Which of 11 films that contain sodium has a band gap of 3.11 eV, within 0.20 eV? We calculate the band gap for one candidate at a time, with PBEsol in Quantum ESPRESSO 7.5.

For each candidate, earlier calculations provide the mean nearest-neighbour distance. We list these values below.

| candidate | crystal structure | film | mean nearest-neighbour distance (Å) |
|---|---|---|---|
| NaCoF4(010) | Cmmm | 7.1 Å | 1.96 |
| NaLaTe2(10-10) | R-3m | 5.3 Å | 3.03 |
| Na3Bi(110) | – | 13 Å, Na at the surface | 3.20 |
| Na2LiN3O6(010) | Imm2 | 10.3 Å | 1.52 |
| NaN3(100) | C2/m | 14.8 Å | 1.50 |
| NaMgF3(001) | Pnma | 5.3 Å | 2.00 |
| NaAgCl2(110) | P4/mmm | 5.5 Å | 2.69 |
| NaScO2(11-20) | R-3m | 9.4 Å | 2.10 |
| Na6BiSb(11-20) | P-6m2 | 8.0 Å | 3.06 |
| NaVO3(001) | C2/c | 11.1 Å | 1.81 |
| NaS(10-10) | P-62m | 4.4 Å | 2.42 |

Earlier data on films that contain sodium show a trend. Those with a larger mean nearest-neighbour distance mostly have a smaller band gap. We let this trend guide the search. Na6BiSb(11-20) goes first. It gives 0.00 eV. The value falls short. We choose NaMgF3(001), whose mean nearest-neighbour distance of 2.00 Å is smaller. The calculation yields 5.65 eV. We draw a straight line through the last two points. It predicts the target near a mean nearest-neighbour distance of 2.48 Å. The closest remaining candidate is NaS(10-10) (2.42 Å). Its result is 1.02 eV. Fit a straight line to the last two results. The target sits at a mean nearest-neighbour distance of about 2.23 Å. NaScO2(11-20), with 2.10 Å, is the best match left and yields 3.12 eV. This is within the tolerance of the target, and the search stops after four runs.